**Finding the right density among crystals that contain bismuth**

The goal was to find, among 14 crystals that contain bismuth, a crystal with a density of 6.470 g/cm³, give or take 0.100 g/cm³. Candidates were calculated one by one with PET-MAD-S 1.6+D3(BJ) in UPET.

For each candidate, the mean atomic mass was known beforehand:

```
candidate,structure,mean atomic mass (u)
BaBiS2F,P4/nmm,85.9
Bi2Sb2Te2Se3S,Cm,118.6
Bi2TeSe2,R-3m,140.7
Ba6BiAsN2,Fm-3m,113.6
Ca2Mg4Bi3P,Cm,83.5
BiSb3Te4Se2,Cm,124.3
NaBiS2,Pmmn,74.0
PbBi6Te10,R-3m,161.0
Bi4Te3S3,Cm,131.5
BaNaZrBiO6,F-43m,55.7
Bi3SbTe4Se2,Pm,141.7
AlGa3Bi2As2,Cm,100.5
Bi2Sb2Te5Se,C2/m,137.8
Li3BiSe3,R3c,66.7
```

For crystals that contain bismuth, earlier results suggested that a higher mean atomic mass usually meant a higher density, so the search followed that lead.

1. Bi3SbTe4Se2 was calculated first. Its density came to 7.314 g/cm³.
2. Since the value was above the target, Ba6BiAsN2 was tried next, with a lower mean atomic mass of 113.6 u. The result was 5.937 g/cm³.
3. Fitting a straight line to the two latest results gave a mean atomic mass of about 124.5 u. The nearest remaining candidate, BiSb3Te4Se2 with 124.3 u, yielded 6.568 g/cm³.

With that result, the search had found its crystal after three runs.